Which of the 9 crystals that contain selenium has a band gap of 2.6 eV, give or take 0.1 eV? I checked one candidate at a time with r2SCAN calculations in VASP. For the geometries, I used structures relaxed with PBEsol. The mean atomic mass was already known for every candidate, as listed below.

```
candidate          mean atomic mass (u)
Zn3Pb2SeS4 (R3m)                   81.8
NbBiSe4 (Cmmm)                    103.0
ScBi3Se2O4 (Amm2)                  89.4
Mg2Cd4HgSe7 (R3m)                  89.4
LuSe (NiAs type)                  127.0
AlGaIn2Se6 (Cm)                    80.0
Mg2SeS (R-3m)                      39.9
Cd4Te2SeS (Amm2)                  102.0
Cd5PbSe3S3 (Cm)                    91.9
```

Among crystals that contain selenium, a higher mean atomic mass has mostly gone with a smaller band gap in earlier results. That steered which candidate I picked next. Starting with LuSe, I got a band gap of 0.0 eV. Too low, so I picked Mg2SeS, whose mean atomic mass of 39.9 u is lower. Its result was 2.6 eV. Since this is within the tolerance, this crystal is the answer, found after two runs.